# Finding among crystals that contain zirconium a crystal with a given transverse speed of sound

The target is a transverse speed of sound of 3.745 km/s, within 0.080 km/s, and the candidates are 16 crystals that contain zirconium. Calculations with SevenNet-l3i5 in SevenNet 0.13.0 are run for one candidate after another.

The table below lists the volume per atom of each candidate, taken from earlier calculations.

```
candidate    structure  volume per atom (Å³)
BaZr2PbO6         Amm2                 15.34
Zr2Hf2C3N         R-3m                 12.71
ZrV3Si2Ge2          Pm                 15.10
Zr2HfN3         I4/mmm                 12.07
ZrAlCu2        Heusler                 15.22
Zr2TaSi9C12       P31m                 11.81
ZrC          rock salt                 13.18
ZrHfNb2O8         C222                 14.13
Zr3O2             R-3c                 14.56
Zr6HfTiN8         P2/m                 11.90
ZrCrAgTe4         P2/m                 28.47
Ca2ZrSnO6           Pm                 14.27
ZrHf4O10          C2/m                 11.00
ZrMoN2             P-6                 11.87
BaCaZr2O6         Pmm2                 15.11
Zr4NbN5           R-3m                 12.02
```

Earlier results for crystals that contain zirconium show that those with a larger volume per atom mostly have a lower transverse speed of sound. The next candidate is chosen with this in mind.

The first crystal to be calculated is ZrAlCu2, and the result is 2.045 km/s.

The last result falls short of the target, so Zr2TaSi9C12 is calculated next, with a smaller volume per atom of 11.81 Å³. It gives 4.154 km/s.

From the last two points, a straight line predicts a volume per atom of roughly 12.47 Å³. The nearest remaining crystal is Zr2Hf2C3N, with 12.71 Å³. It yields 3.796 km/s.

With this result inside the tolerance, the crystal is identified, and the workflow stops after three runs.